## A search among crystals of 5 elements for a given formation energy

The goal is a formation energy of −2.534 eV/atom, within 0.100 eV/atom. We test 12 crystals of 5 elements one by one, using r2SCAN in the unnamed code.

Earlier calculations provide the following values of mean nearest-neighbour distance.

| candidate | structure | mean nearest-neighbour distance (Å) |
|---|---|---|
| BaCaInRuO6 | F-43m | 2.14 |
| AlGa3SbAsP2 | Pm | 2.42 |
| BaCaWPbO6 | I-4 | 2.12 |
| Al2GaTlBAs5 | R3m | 2.37 |
| ScTaVAlO8 | I-4 | 1.84 |
| Y2ScAl2In3N8 | Cmm2 | 2.21 |
| GaAg2BSe3S | P1 | 2.19 |
| ZrHfTiAlN | Amm2 | 2.30 |
| Al3GaGeSb2Te | Cm | 2.54 |
| AlGaIn2AsP3 | Cm | 2.44 |
| Sc2AlGa4InO12 | P1 | 1.88 |
| BaCa3Nb2Al2O12 | I4mm | 2.06 |

Among crystals of 5 elements, those with a larger mean nearest-neighbour distance mostly have a higher formation energy, according to earlier results. The search uses this trend. A first calculation, for AlGaIn2AsP3, gives −0.475 eV/atom. Since the value is too high, we try BaCa3Nb2Al2O12. Its mean nearest-neighbour distance of 2.06 Å is smaller. The result is −3.184 eV/atom. A linear estimate from the last two results points to a mean nearest-neighbour distance near 2.15 Å. The closest remaining candidate is BaCaInRuO6 (2.14 Å). Its result is −2.125 eV/atom. The last two results suggest, by a linear estimate, a mean nearest-neighbour distance of about 2.11 Å. BaCaWPbO6 is closest among those left, at 2.12 Å. It yields −2.612 eV/atom. This crystal is the one sought, and the search stops.